Target: an energy above the bulk of 0.221 J/m², give or take 0.008 J/m². Candidates: 11 sheets that contain magnesium. Method: rev-vdW-DF2 in VASP, one crystal per run. Earlier calculations give the mean nearest-neighbour distance for each candidate, as follows.

| candidate | form | mean nearest-neighbour distance (Å) |
|---|---|---|
| MgCl2 | 4 layers | 2.5073 |
| MgSnO2 | 2 layers | 2.0678 |
| MgIn2Se4 | single layer | 2.5958 |
| Mg3ICl5 | single layer | 2.5518 |
| MgSn2O3 | 2 layers | 2.1122 |
| MgPbO2 | 4 layers | 2.0984 |
| MgPb3O4 | 2 layers | 2.1311 |
| MgSnP2S6 | 2 layers | 2.1933 |
| MgZnI4 | single layer | 2.8794 |
| MgSi2GeO6 | 2 layers | 1.8243 |
| Mg2Al2Se5 | 2 layers | 2.4748 |

Earlier results on sheets that contain magnesium link the two properties. Where the mean nearest-neighbour distance is larger, the energy above the bulk is mostly lower, and this guides which candidate to try.

First candidate: MgSnP2S6. Its energy above the bulk comes out at 0.259 J/m².

Too high, so we go to a larger mean nearest-neighbour distance: Mg2Al2Se5 (2.4748 Å), which gives 0.251 J/m².

Too high. So next a crystal with a larger mean nearest-neighbour distance: MgIn2Se4, whose mean nearest-neighbour distance is 2.5958 Å. It gives 0.248 J/m².

Above target. Next is MgZnI4, with a larger mean nearest-neighbour distance of 2.8794 Å. Result: 0.218 J/m².

That fits, so the search stops with this crystal after four runs.